We search 12 crystals of space group P3m1 for a density of 2.4 g/cm³, within 0.1 g/cm³, running PBEsol in VASP 6.6.1 on a single candidate at each step. The mean atomic mass of each candidate is already known and appears in the table below.

```
candidate,mean atomic mass (u)
LuCuPI,99.10
GaIn4B3N8,42.09
ScAlP2,33.47
Zn2CdO3,48.53
MgCd2Hg3Se6,110.39
Co5Ru2Si2Ge2,63.48
Zn5CuO6,40.54
Ga3BAs4,64.96
ZnCoSeO,54.82
InBPN,42.65
Pt3Ir5Si4,138.22
Ni2PBr,57.07
```

The choice follows a trend in earlier results for crystals of space group P3m1: where the mean atomic mass is higher, the density is mostly higher as well.

A calculation on InBPN opens the search and returns 5.2 g/cm³.

The result lies above the target. We move to a lower mean atomic mass and take ScAlP2 (33.47 u), which yields 2.4 g/cm³.

With this result, the crystal matches the target, and the search finishes.